For W2MoSe3S3 (Cm), the aim is a band gap of 0.930 eV, within 0.009 eV, and the biaxial strain in the (001) plane needed for it is sought through calculations with mBJ in VASP. Before these calculations, the structures were relaxed with another method, PBE+D3(BJ). Runs could be performed at -1.6, -0.8, 0, +0.8 and +1.6 % and at no other settings.

The first run, at 0 %, gives 1.027 eV.
The value exceeds the target, and with only one run the direction is unknown. A second run at +0.8 % gives 1.072 eV.
On a straight line through the two latest results, the target falls at about -1.72 %, and the run at -1.6 %, the nearest available setting, gives 0.933 eV.
The result falls within the tolerance, which concluded the search.